The task for MoSi2 (I4/mmm) is to find the pressure that brings its basal-plane product of resistivity and mean free path to 56.212 ×10⁻¹⁶ Ω m², within 0.200 ×10⁻¹⁶ Ω m², using PBEsol calculations in the unnamed plane-wave code. Of all possible settings, only 0, 3, 6 and 12 GPa can be used in a run.

At 3 GPa, the first calculation returns 57.579 ×10⁻¹⁶ Ω m². That is too high, and one run does not show which way to move, so a second run goes at 0 GPa. It gives 58.897 ×10⁻¹⁶ Ω m².

A straight line through the last two runs reaches the target near 6.1 GPa. The nearest available setting is 6 GPa, which gives 56.347 ×10⁻¹⁶ Ω m². This meets the tolerance. Search finished.